The aim is to find the biaxial strain in the (100) plane at which LiLaVAs2 (Pmmm) has a density of 5.767 g/cm³, to within 0.010 g/cm³. Calculations use PBEsol in VASP. We can run the calculation at 0, +1.2, +2.4 and +3.6 %, but not at any other setting.

A first run at +1.2 % yields 5.950 g/cm³.
The value so far is too high. Since stretching a crystal usually lowers its density, the next run moves to +3.6 %. It gives 5.767 g/cm³.
With this, the target is met and the search is complete.